Target: a formation energy of -0.1310 eV/atom for In4SbP3 (P-43m), within 0.0008 eV/atom. The setting varied is share of P replaced by As, and each run uses PBEsol in VASP 6.6.1. Runs can be performed only at 0, 33.3, 66.7 and 100 %.

The first run, at 100 %, gives -0.1472 eV/atom. Because the opening run sat at an extreme of the range and fell short, the search can move in one direction only. 33.3 % is next and yields -0.1329 eV/atom. The last step helped but did not reach the target. The next run, at 0 %, gives -0.1289 eV/atom. No setting meets the target. 0 % and 33.3 % are neighbours, and -0.1310 eV/atom lies between their results, but neither is within the tolerance. The closest is 33.3 %, at -0.1329 eV/atom. A straight line between the two reaches -0.1310 eV/atom at about 17 %.